At what strain along [010] under uniaxial stress does the band gap of MnCdS2 (Cm) come to 1.114 eV, within 0.004 eV? This is settled by calculations with LDA in CP2K. The geometries come from an earlier relaxation with PBEsol. Calculations are available only at -2.4, -1.6, -0.8 and 0 %.

The initial run at 0 % yields 1.169 eV.

The first run, at the extreme end of the available settings, gives a value above the target, so only the settings on one side remain. The next is −0.8 %, which gives 1.142 eV.

A straight line through the last two runs reaches the target at about −1.63 %. The nearest available setting, −1.6 %, gives 1.115 eV.

With this value inside the tolerance, no further runs are needed.